Crystals of four elements with a desired volume per atom

Which of 13 crystals of four elements has a volume per atom of 25.457 Å³, within 0.600 Å³? We calculate the volume per atom one candidate at a time with PBEsol in VASP. The mean atomic mass, already known, is listed for each candidate:

<table>
<tr><th>candidate</th><th>structure</th><th>mean atomic mass (u)</th></tr>
<tr><td>Al6CoCu4Ru</td><td>P2/m</td><td>48</td></tr>
<tr><td>Zr2MnMoB8</td><td>Pmmm</td><td>35</td></tr>
<tr><td>Zr3HfCN3</td><td>R3m</td><td>63</td></tr>
<tr><td>TiTaWN3</td><td>P-62c</td><td>76</td></tr>
<tr><td>Li4P3C2N</td><td>Amm2</td><td>16</td></tr>
<tr><td>CuAgPdSn</td><td>P2_1</td><td>99</td></tr>
<tr><td>ZrVCo4Si4</td><td>C2/m</td><td>49</td></tr>
<tr><td>GaInB2N4</td><td>Amm2</td><td>33</td></tr>
<tr><td>InSb3Se2O4</td><td>Amm2</td><td>70</td></tr>
<tr><td>GaIn4Sb3N2</td><td>Imm2</td><td>92</td></tr>
<tr><td>La4Zr2SiO12</td><td>R-3</td><td>50</td></tr>
<tr><td>InAu2Sn2Pb</td><td>R3m</td><td>159</td></tr>
<tr><td>BaNiPdAs2</td><td>P2_1/m</td><td>90</td></tr>
</table>

Among crystals of four elements, a higher mean atomic mass has mostly gone with a larger volume per atom in earlier results, and this guides the search.

Zr3HfCN3 is tried first, with a volume per atom of 11.940 Å³.

Too low. A higher mean atomic mass is needed, so InAu2Sn2Pb (mean atomic mass 159 u) is calculated, giving 25.098 Å³.

This crystal is the one sought, and the search ends.